## Searching crystals that contain niobium for a wanted Sommerfeld coefficient

We have 12 crystals that contain niobium. We want one with a Sommerfeld coefficient of 0.541 mJ/(K²·mol of atoms), give or take 0.100 mJ/(K²·mol of atoms). Each candidate is calculated in turn, using PBEsol+DMFT in w2dynamics 1.1.5 on the bands of Quantum ESPRESSO 7.5. Before these calculations, each structure was relaxed with r2SCAN. DMFT describes the paramagnet at 600 K.

We already know the quasiparticle mass enhancement of every candidate from earlier calculations. Here they are.

| candidate | structure | mass enhancement |
|---|---|---|
| TaNbN2 | Pmm2 | 1.040 |
| NbB | rock salt | 1.047 |
| Hf2NbN | Cmmm | 1.060 |
| Ta2Nb2CN | P3m1 | 1.052 |
| ZrTaNbRu3 | P4mm | 1.131 |
| Zr3NbC4 | Cmmm | 1.016 |
| HfTa2NbN4 | Pmm2 | 1.044 |
| NbAu3 | P4/mmm | 1.101 |
| NbAlCo2 | Heusler | 2.068 |
| NbS | NiAs type | 1.126 |
| TaNbP2 | Pc | 1.040 |
| Ta4NbC4 | I4/m | 1.037 |

In earlier results for crystals that contain niobium, quasiparticle mass enhancement and Sommerfeld coefficient mostly rise together. So we pick candidates by their quasiparticle mass enhancement. First up: NbAu3. We get a Sommerfeld coefficient of 1.537 mJ/(K²·mol of atoms). Since the value exceeds the target, the next candidate should have a smaller quasiparticle mass enhancement. This is Ta4NbC4, at 1.037, which yields 0.819 mJ/(K²·mol of atoms). Too high, so the next pick has a smaller quasiparticle mass enhancement. That is Zr3NbC4, at 1.016, and it comes out at 0.546 mJ/(K²·mol of atoms). So this is the crystal that matches the target of 0.541 mJ/(K²·mol of atoms). The search ends.